Finding the share of P replaced by Bi that gives Al2GaInP4 (P-4m2) a target lattice parameter a

Goal of this workflow: a lattice parameter a of 3.930 Å (within 0.005 Å) for Al2GaInP4 (P-4m2), reached by adjusting the share of P replaced by Bi. Each run is a PET-OMAD-S+D3(BJ) calculation in UPET. Only the following settings are available for runs: 0, 6.25, 12.5 and 25 %.

We start at 12.5 % and get 3.965 Å. Too high so far. A second run at 6.25 % will show which direction to take, and it gives 3.929 Å. That is close enough to 3.930 Å, and the search ends after two runs. For exactly 3.930 Å, interpolation between the runs gives a setting of roughly 6.42 %.